Using PET-OMAD-S in UPET 0.3.1, we search for the biaxial strain in the (0001) plane at which the mean nearest-neighbour distance of ScRuP (P-62m) equals 2.506 Å within 0.002 Å. At present, runs can be done only at -2, -1, 0, +1 and +2 %.

The first run, at -1 %, gives 2.499 Å.

So far the result is too low, and stretching a crystal usually moves its atoms apart. The search therefore moves to 0 %, giving 2.506 Å. The target, 2.506 Å, is met within tolerance. Search complete.